**The strain along [0001] under uniaxial stress at which Ga2O3 (R-3c) attains a prescribed volume per atom**

Calculations with PBEsol, carried out in Quantum ESPRESSO, are used to find the strain along [0001] under uniaxial stress at which Ga2O3 (R-3c) has a volume per atom of 9.713 Å³, to within 0.010 Å³. At settings other than -2, -1, 0, +1 and +2 %, no runs could be done.

At +1 %, the first calculation yields 9.741 Å³. The current result is too high, and stretching a crystal usually gives it more volume. This fixes the side on which the next setting is chosen. At -1 % the calculation gives 9.639 Å³. By a linear estimate based on the last two runs, the target lies at about +0.5 %. The next run is therefore at 0 %, with the result 9.689 Å³. Of the two neighbouring settings 0 % and +1 %, whose results bracket the target of 9.713 Å³, neither lies within the tolerance. The best available value is 9.689 Å³, obtained at 0 %. A linear interpolation places the target at about +0.5 %.